# Search among crystals that contain germanium for a target mean nearest-neighbour distance

Target: a mean nearest-neighbour distance of 2.5964 Å, within 0.0300 Å. Candidates: 9 crystals that contain germanium. Each is calculated in turn with PET-OMat-S in UPET.

For each candidate, the mean atomic mass is already known. It is given below.

| candidate | mean atomic mass (u) |
|---|---|
| SmCrGe3 (P6_3/mmc) | 84 |
| SiGeC14 (Imm2) | 17 |
| Si3GeSn4 (Pmm2) | 79 |
| Si8GeSn3 (P31m) | 54 |
| EuPtGe3 (I4mm) | 113 |
| Si4GeSn3 (P2) | 68 |
| YAgGe (P-62m) | 90 |
| Si5GeC4 (Cm) | 26 |
| Si3Ge2Sn (Imm2) | 58 |

Earlier results for crystals that contain germanium show a trend. Those with a higher mean atomic mass mostly have a larger mean nearest-neighbour distance. This guides the choice of candidates.

First, Si3Ge2Sn is tried. Its mean nearest-neighbour distance is 2.4589 Å. The value lies below the target. So the next candidate should have a higher mean atomic mass. Si4GeSn3 is chosen, at 68 u. Its result is 2.5052 Å. A linear estimate from the last two results gives a mean atomic mass of about 88 u. The closest remaining candidate is YAgGe, with 90 u. Its result is 2.8245 Å. A straight line through the last two results puts the target at a mean atomic mass of about 74 u. Among those left, Si3GeSn4 comes nearest, at 79 u. It gives 2.5953 Å. The tolerance is met. This crystal is the result of the search.